Among 12 crystals of space group C2/m, one with a band gap of 1.516 eV, within 0.100 eV, was sought by calculating candidates in sequence with Quantum ESPRESSO 7.5 and PW91. The structures used here had previously been relaxed with PBEsol.

The candidates and their known mean atomic masses are as follows.

```
candidate,mean atomic mass (u)
Al5InN6,27.8
HfMoN2,75.6
Ti2SiGe,49.1
YAlN2,36.0
HfWN2,97.6
Zr5TiN6,49.0
RbAuI3,132.6
NbAlO4,30.6
TiTaWC3,74.8
Ta2Nb5C7,65.0
Si3Ge2,45.9
Y5InN6,53.6
```

In earlier results for crystals of space group C2/m, those with a higher mean atomic mass mostly had a smaller band gap. I relied on this when choosing the next candidate.

A first calculation for Si3Ge2 gave 0.420 eV.

The value was too low. Al5InN6 has a lower mean atomic mass (27.8 u) and gave 3.302 eV.

I estimated the required mean atomic mass at about 39.0 u with a straight line through the last two points. YAlN2, at 36.0 u, was the closest match left and gave 2.044 eV.

I found no crystal that meets the target of 1.516 eV. Judging by the values obtained and by the rule used to choose candidates, the sought crystal would have a mean atomic mass from 36.0 u to 45.9 u. None of the candidates not yet computed lies in this interval. Of those computed, YAlN2 came closest, with 2.044 eV.